Calculations with MACE-MPA-0 in MACE are used to identify which of 14 crystals of space group R3 that contain oxygen has a bulk modulus of 74 GPa, to within 5 GPa. They are done one candidate at a time. The mean nearest-neighbour distance of each candidate is known from earlier calculations and is listed in the following table.

```
candidate    mean nearest-neighbour distance (Å)
LuYSc2O6                                  2.1422
Mg2ZrSiO6                                 1.8988
YScIn2O6                                  2.1390
Sc3BiO6                                   2.1216
TiCo2SnO6                                 1.9918
NiSnBi2O6                                 2.1199
LuScO3                                    2.1034
YAl2Ga5O12                                1.9432
TiZn2SiO6                                 1.8679
LiPb2BiO6                                 2.1987
ScAlO3                                    1.9474
Na2NbBiO6                                 2.1019
Mg2HfTiO6                                 1.9807
Al4GaIn3O12                               1.9354
```

Among crystals of space group R3 that contain oxygen, a larger mean nearest-neighbour distance has mostly been found together with a lower bulk modulus in earlier results. The search makes use of this.

For TiZn2SiO6, taken first, the result is 205 GPa. This is too high, so a crystal with a larger mean nearest-neighbour distance is chosen next: LuYSc2O6, with a mean nearest-neighbour distance of 2.1422 Å. It gives 156 GPa. Since the value lies above the target, LiPb2BiO6 follows, with its larger mean nearest-neighbour distance of 2.1987 Å. It yields 75 GPa. LiPb2BiO6 meets the target with 75 GPa.